### Selecting one of the crystals of space group Pm-3m by volume per atom

Which of 12 crystals of space group Pm-3m has a volume per atom of 9.4 Å³, within 0.9 Å³? I calculated the volume per atom with PET-MAD-S 1.6 in UPET 0.3.1, one candidate at a time.

The known mean atomic mass of the candidates is as follows.

| candidate | mean atomic mass (u) |
|---|---|
| Ca3AsI3 | 82 |
| Pb4TeS3 | 132 |
| Na4HF3 | 19 |
| Ca4S3O | 34 |
| Zr4BN3 | 52 |
| Mg3GaAs | 44 |
| Co3NiSi8 | 38 |
| Ga3AlAs4 | 67 |
| Pb4Te3Se | 161 |
| Sn4SeS3 | 81 |
| NaLi3F4 | 15 |
| Nb4C3N | 53 |

For crystals of space group Pm-3m, earlier results indicate that a higher mean atomic mass mostly goes with a larger volume per atom, and I chose the candidates with this in mind.

For the first candidate, Nb4C3N, the volume per atom is 11.3 Å³. That is too high, so I turned next to a crystal with a lower mean atomic mass: Mg3GaAs, whose mean atomic mass is 44 u. It gives 24.8 Å³. The rule of thumb failed for Mg3GaAs, whose result moved away from the target. The mean atomic mass is not the only factor, so I went on with the search. Since the result is too high, the next candidate has a lower mean atomic mass. I chose NaLi3F4 (15 u), which gives 9.4 Å³. I therefore take this crystal as the answer to the search, after three runs in total.